The task is to pick, from 16 crystals of space group P-6m2, one with a transverse speed of sound of 2.09 km/s, allowing 0.05 km/s either way. The transverse speed of sound of each candidate is calculated with PBEsol in GPAW, one at a time.

For each candidate, the mean nearest-neighbour distance is known from previous calculations. These values are collected here.

```
candidate	mean nearest-neighbour distance (Å)
K2Be2SbAs	2.705
LaAlGa	2.789
Al2CuIr	2.576
Cr3Ge2	2.331
MgZnSe2	2.513
NaSn2AsBr2	2.933
VRuGe	2.522
TiTaSi2	2.651
NbRuGe	2.585
La2LuScO6	2.166
MgCuSe2	2.513
ZrHf3N4	2.257
Fe3Ge2	2.352
NiPtRu2	2.563
Y4As2Se3	2.800
SrLiAs	2.788
```

Earlier results for crystals of space group P-6m2 show that those with a larger mean nearest-neighbour distance mostly have a lower transverse speed of sound. We used this to guide our choice of candidates. The first candidate is SrLiAs, and its transverse speed of sound comes out as 2.68 km/s. Since we are above the target, we look for a larger mean nearest-neighbour distance. For NaSn2AsBr2 it is 2.933 Å, and the result is 1.65 km/s. The last two results define a straight line, which meets the target at a mean nearest-neighbour distance of about 2.871 Å. Of the remaining candidates, Y4As2Se3 with 2.800 Å is nearest to this, and it gives 2.12 km/s. With this result the crystal meets the requirement, and the search stops.